So we have 11 crystals of three elements to pick from. Target minimum direct gap: 2.35 eV, tolerance 0.10 eV. Calculations are PBE in Quantum ESPRESSO, one crystal at a time. First, the formation energy of each candidate. These come from earlier calculations.

| candidate | structure | formation energy (eV/atom) |
|---|---|---|
| Al6GaAs7 | R3m | -0.4679 |
| Sc7InN8 | C2/m | -1.6350 |
| AlGa2N3 | Imm2 | -0.7683 |
| TaInO4 | Cmc2_1 | -2.2314 |
| Mg4Zn3O7 | Imm2 | -2.0852 |
| Mg2Zr3O8 | P6_3mc | -3.0816 |
| TaAuN2 | R-3m | -0.4475 |
| TaAgN2 | R-3m | -0.4640 |
| InAlN2 | P4/nmm | -0.2749 |
| Al2SiO5 | Cmcm | -2.8082 |
| Al2AsP | P2_13 | -0.3946 |

For crystals of three elements, a higher formation energy mostly goes with a smaller minimum direct gap. That is what earlier results show. So it guides our choice.

1. Start with TaAuN2. It comes out at 0.40 eV.
2. Too low. So next we want a lower formation energy. That's Sc7InN8, at -1.6350 eV/atom. It gives 0.48 eV.
3. Below target. Next is Al2SiO5, whose formation energy is lower, at -2.8082 eV/atom. We get 5.45 eV.
4. From the last two points, a straight line gives a formation energy of roughly -2.0764 eV/atom. Mg4Zn3O7 is closest among the rest, at -2.0852 eV/atom. We get 2.30 eV.

That is within the tolerance of the target. So we have found it, after four runs.